For SiGeO4 (P-6m2), which pressure gives a lattice parameter a of 5.324 Å, within 0.005 Å? We answer this with calculations in the unnamed code, using r2SCAN. A run may be requested at 0, 2, 4 and 8 GPa, but not at any other setting.

A first calculation at 0 GPa yields 5.415 Å.

So far the result is too high. Given that pressure usually shortens the lattice parameters, the setting on the side indicated is 2 GPa, and it yields 5.390 Å.

A linear estimate from the last two runs puts the target at roughly 7.3 GPa. We therefore run at 8 GPa, the closest available setting, and obtain 5.323 Å.

This is within the tolerance of the target, and the search is complete.